**Target ionisation energy within films with (11-20) faces**

Sought among 12 films with (11-20) faces: an ionisation energy of 4.56 eV, within 0.09 eV. Candidates are calculated one at a time with PBE in GPAW. Geometries come from a relaxation with PBEsol. From previous calculations, the candidates have the following band gaps:

```
candidate           crystal structure                    film  band gap (eV)
InAlSb2(11-20)                    R3m                  11.2 Å          0.600
MgZnSe2(11-20)                      –  8 Å, Se at the surface          2.468
MgZnO2(11-20)                    P3m1                   9.8 Å          2.129
BeO(11-20)                   wurtzite                  10.8 Å          6.811
ZnHgSe2(11-20)                   P3m1                   4.1 Å          2.188
ZnCdTeSe(11-20)                  P3m1                   4.3 Å          2.631
Zn2SeS(11-20)                     R3m                   7.8 Å          2.283
Ga2In2Sb3As(11-20)                  –  9 Å, As at the surface          1.062
ZnSiN2(11-20)                    P3m1                   9.1 Å          1.118
AlGaO3(11-20)                     R3c                   7.3 Å          2.226
GaInSb2(11-20)                   P3m1                   4.5 Å          1.343
GaIn2N3(11-20)                   P3m1                   6.8 Å          0.780
```

Earlier results for films with (11-20) faces show that a larger band gap mostly goes with a higher ionisation energy. This guides the choice of candidates.

Candidate 1 is MgZnSe2(11-20), with an ionisation energy of 6.08 eV. The value is above the target, so the next candidate has a smaller band gap. This is GaIn2N3(11-20) (0.780 eV), which gives 5.31 eV. Above the target, so a smaller band gap is tried next. InAlSb2(11-20), at 0.600 eV, gives 4.54 eV. Close enough to 4.56 eV, so this is the crystal sought.